The aim is to find, among 12 crystals of space group P3m1 that contain sulfur, a crystal whose maximum zone-centre phonon frequency without LO shift is 570 cm⁻¹ within 7 cm⁻¹. Each candidate is calculated in turn with LDA in SIESTA. Earlier calculations give the mean nearest-neighbour distance of each candidate, as listed below.

| candidate | mean nearest-neighbour distance (Å) |
|---|---|
| Zn3SeS2 | 2.3104 |
| ZnCdHgS3 | 2.3930 |
| Sn4Se5S3 | 2.7560 |
| LiAlS2 | 2.2232 |
| ReMoSe2S2 | 2.4271 |
| MgCdHgS3 | 2.4746 |
| Cd4TeSe2S | 2.5929 |
| Mo2SeS3 | 2.4138 |
| MgCdS2 | 2.4511 |
| HfSeS | 2.5535 |
| MgPbS2 | 2.5373 |
| MgHg2S3 | 2.4894 |

Earlier results for crystals of space group P3m1 that contain sulfur link mean nearest-neighbour distance and maximum zone-centre phonon frequency without LO shift: where the mean nearest-neighbour distance is larger, the maximum zone-centre phonon frequency without LO shift is mostly lower. This rule guides the search.

The search starts with ZnCdHgS3, which gives 352 cm⁻¹.

Since the value is too low, LiAlS2 follows, with its smaller mean nearest-neighbour distance of 2.2232 Å. The result is 567 cm⁻¹.

This crystal is the one that was looked for, so the search ends here.